**Finding the share of Li replaced by Na that gives LiCoO2 (R-3m) a chosen lattice parameter a**

For LiCoO2 (R-3m), the aim is a lattice parameter a of 2.86 Å, within 0.01 Å. The share of Li replaced by Na is varied, and each setting is calculated with PBE in GPAW. No settings other than 0, 33.3, 66.7 and 100 % can be run.

Starting at 100 %, the calculation returns 2.93 Å. The opening run, at an outermost setting, returned a value above the target. All remaining candidates lie on one side of it. The search continues with 66.7 %, which gives 2.91 Å. The last step went the right way but not far enough. The next run is at 33.3 %, further on. It gives 2.89 Å. The right direction is now known, but more is needed. The next run at 0 % gives 2.86 Å. With this value the target is reached within the tolerance. The search is complete.